A target maximum atomic spin moment among films with (111) faces that contain nickel

Which of 13 films with (111) faces that contain nickel has a maximum atomic spin moment of 3.69 μB, within 0.10 μB? The maximum atomic spin moment is calculated with PBE in SIESTA 5.4.2, one candidate at a time. The table below gives the density of states near the Fermi level of every candidate, taken from earlier calculations.

```
candidate	crystal structure	film	DOS within 0.2 eV of the Fermi level (states/eV per atom)
Ti4Ta2Ni3(111)	–	10 Å, Ta at the surface	1.57
FeNi2(111)	–	12 Å, Fe at the surface	1.44
Fe2Co3Ni3(111)	–	8 Å, Co at the surface	0.97
Ni2Pd(111)	–	12 Å, Pd at the surface	1.48
MnNi6Pt(111)	–	8 Å, Mn at the surface	1.27
Fe2Ni3Pt3(111)	–	8 Å, Pt at the surface	0.75
Ni(111)	–	12 Å, Ni at the surface	1.78
Ni3Pt(111)	Cu3Au type	4.2 Å	1.86
CoNi(111)	–	8 Å, Ni at the surface	1.41
MnNi3(111)	Cu3Au type	4.1 Å	1.11
Fe2Ni3Pd3(111)	–	8 Å, Pd at the surface	0.74
Ni2Cu(111)	–	12 Å, Cu at the surface	1.29
FeNi6Pt(111)	–	8 Å, Fe at the surface	1.38
```

In films with (111) faces that contain nickel, as earlier results show, the maximum atomic spin moment mostly falls as the density of states near the Fermi level rises: a higher density of states near the Fermi level goes with a smaller maximum atomic spin moment. This guides the search.

FeNi2(111) is calculated first. The result is 2.69 μB. That is too low, so the next candidate has a lower density of states near the Fermi level: MnNi3(111), with 1.11 states/eV per atom. It gives 3.68 μB. The result meets the target value 3.69 μB. This crystal is the one sought, found after two runs.